This section describes a search among 10 films that contain oxygen for one whose electron affinity equals 3.7 eV, within 0.1 eV. Each candidate is calculated individually with PBE in the unnamed plane-wave code. Earlier calculations provide the band gap for every candidate, as summarised in the following table.

```json
[
  {"candidate": "InCuO2(11-20)", "crystal structure": "R-3m", "film": "5.0 Å", "band gap (eV)": 0.327},
  {"candidate": "SiGeN2O(010)", "crystal structure": "Cm", "film": "4.5 Å", "band gap (eV)": 0.672},
  {"candidate": "ZrO2(010)", "crystal structure": "Pca2_1", "film": "15.3 Å", "band gap (eV)": 3.297},
  {"candidate": "MgAlInO4(11-20)", "crystal structure": "R3m", "film": "5.0 Å", "band gap (eV)": 1.646},
  {"candidate": "MoPbO4(001)", "crystal structure": "I4_1/a", "film": "6.2 Å", "band gap (eV)": 3.127},
  {"candidate": "ScAlO3(11-20)", "crystal structure": "R3c", "film": "10.2 Å", "band gap (eV)": 3.908},
  {"candidate": "WO3(11-20)", "crystal structure": "P6/mmm", "film": "12.4 Å", "band gap (eV)": 0.720},
  {"candidate": "SrTiO3(100)", "crystal structure": "I4/mcm", "film": "8.3 Å", "band gap (eV)": 2.409},
  {"candidate": "ZnO(110)", "crystal structure": "zinc blende", "film": "9.8 Å", "band gap (eV)": 1.160},
  {"candidate": "Ga2O3(11-20)", "crystal structure": "R-3", "film": "5.1 Å", "band gap (eV)": 2.113}
]
```

Previous calculations on films that contain oxygen show a tendency for the electron affinity to be smaller when the band gap is larger. This tendency informs the choice of the next candidate.

1. Starting with ScAlO3(11-20), the result obtained is 2.8 eV.
2. This is too low, so a crystal with a smaller band gap is chosen next: MoPbO4(001), with a band gap of 3.127 eV. It gives 4.1 eV.
3. From the last two results, a linear estimate indicates a band gap of approximately 3.367 eV. The next candidate is therefore ZrO2(010) (3.297 eV), with the result 3.7 eV.

This is the crystal that was sought, and the search concludes here.